Which strain along [111] under uniaxial stress gives InSb (zinc blende) the transverse strain we want?

At which strain along [111] under uniaxial stress does the transverse strain of InSb (zinc blende) reach −0.223 %, to within 0.020 %? Calculations with PBE+D3 in CP2K 2026.2 can answer that. Not every setting is open to calculation. Runs can be carried out at -1, -0.5, +0.5 and +1 % only.

At −0.5 %, the starting point, the result is 0.130 %. The result so far is too high, and physics points the way: a crystal that is stretched in one direction usually shrinks across it. Moving accordingly to +0.5 % gives −0.121 %. The last two points, joined by a straight line, suggest about +0.91 %. Taking the nearest setting, +1 %, the result is −0.229 %. That meets the target within the tolerance, so no further runs are needed.